**Looking for the biaxial strain in the (001) plane that gives BaSrFeBiO6 (F-43m) the wanted maximum atomic spin moment**

At which biaxial strain in the (001) plane does the maximum atomic spin moment of BaSrFeBiO6 (F-43m) come to 2.500 μB, give or take 0.004 μB? We answer this with PBEsol runs in VASP 6.6.1. The available settings are limited to 0, +1.2, +2.4 and +3.6 %, and the answer must be sought among these.

We started at 0 % and got 2.469 μB. Since the first run already used an extreme setting and its value was too low, the search can only move one way. +2.4 % is next and gives 2.502 μB. This falls within the tolerance of the target, and the search ends after two runs. By interpolation between runs, 2.500 μB exactly would sit at about +2.25 %.